# Finding the strain along [010] under uniaxial stress at which BaSrCl2F2 (Imma) reaches a target transverse strain

Sought: the strain along [010] under uniaxial stress that brings the transverse strain of BaSrCl2F2 (Imma) to 0.16 %, within 0.03 %. Each run uses PBE in VASP. The choice is limited to -1, -0.5, +0.5 and +1 %, since calculations are possible at these settings and at no others.

First, +1 %: the run gives -0.31 %. It is known that a crystal that is stretched in one direction usually shrinks across it. Because the current value is too low, the next run used +0.5 % and obtained -0.16 %.

Drawing a straight line through the last two results puts the target near -0.57 %. The run at -0.5 %, the nearest setting, gives 0.16 %. Since the result is within the tolerance, the search ends.